**Reaching a set mean nearest-neighbour distance in SrHfZn2 (P4/mmm) by adjusting the strain along [001] under uniaxial stress**

At which strain along [001] under uniaxial stress does the mean nearest-neighbour distance of SrHfZn2 (P4/mmm) come to 2.990 Å, within 0.001 Å? Calculations with PBE in VASP 6.6.1 answer this. No values are stored for settings other than -2, -1, 0, +1 and +2 %.

Starting at 0 % gives a value of 2.984 Å.

The value so far is too low. Since stretching a crystal usually moves its atoms apart, the next run uses +2 %, which gives 2.990 Å.

That result is close enough to 2.990 Å, and the search stops after two runs.